A search for a set volume per atom across crystals that contain platinum

Goal: pick, from 9 crystals that contain platinum, a crystal with a volume per atom of 12.6 Å³ within 0.4 Å³. The volume per atom comes from r2SCAN runs in the unnamed code, one candidate at a time.

We have the mean atomic mass for all candidates in advance, as listed here.

\begin{tabular}{lrr}
\hline
candidate & structure & mean atomic mass (u) \\
\hline
ZnPt & P4/mmm & 130.2 \\
Zr4PdPt3Ge4 & P-43m & 112.3 \\
PtSn2 & fluorite & 144.2 \\
Y2Pt2GeSn & P-4m2 & 126.6 \\
YScPt2Bi2 & P-4m2 & 157.0 \\
PtSnS4 & Imma & 73.7 \\
FeNi2Pt & P4/mmm & 92.1 \\
NiPtGe & Pmmn & 108.8 \\
MnFe2Ni12Pt & R-3m & 66.6 \\
\hline
\end{tabular}

Within crystals that contain platinum, a higher mean atomic mass mostly means a larger volume per atom, as earlier results show. This trend steers the selection.

The first candidate is YScPt2Bi2, with a volume per atom of 23.9 Å³.

To bring the value down, we pick a crystal with a lower mean atomic mass, FeNi2Pt at 92.1 u. It gives 12.3 Å³.

FeNi2Pt meets the target with 12.3 Å³, after two runs.